# A search among crystals that contain ruthenium for a prescribed density

Which of 13 crystals that contain ruthenium has a density of 8.69 g/cm³, within 0.40 g/cm³? The candidates are calculated one by one with PBE in the unnamed code.

The following table gives the mean atomic mass of every candidate, which is known in advance.

| candidate | structure | mean atomic mass (u) |
|---|---|---|
| Ta2Ru | cubic Laves | 154 |
| Ru3C | P6_3/mmc | 79 |
| LaRuPO | P4/nmm | 72 |
| BeRuF6 | Fm-3m | 28 |
| AlRu2 | I4_1/amd | 76 |
| RuSi6 | P4/mmm | 39 |
| RuWO4 | C2/m | 58 |
| Ru2Si | P-6m2 | 77 |
| K2AlRu4 | P6/mmm | 73 |
| Ir3Ru4 | Pm-3m | 140 |
| Al4Ru3 | P4/mmm | 59 |
| Ru3B5 | P-6m2 | 45 |
| Ru3TeC | Pm-3m | 89 |

In earlier results for crystals that contain ruthenium, the mean atomic mass and the density mostly rise together: a higher mean atomic mass goes with a higher density. This is used to select candidates. A first calculation for Ta2Ru yields 14.63 g/cm³. As the value exceeds the target, the next candidate is chosen with a lower mean atomic mass. This is Ru3TeC (89 u), which yields 10.38 g/cm³. A straight line through the last two results puts the target at a mean atomic mass of about 63 u. Al4Ru3 comes nearest among those left, at 59 u. It gives 6.44 g/cm³. A straight line through the last two results puts the target at a mean atomic mass of about 76 u. Of the remaining candidates, AlRu2 comes nearest (76 u), and it gives 8.37 g/cm³. This identifies the crystal sought, after four runs.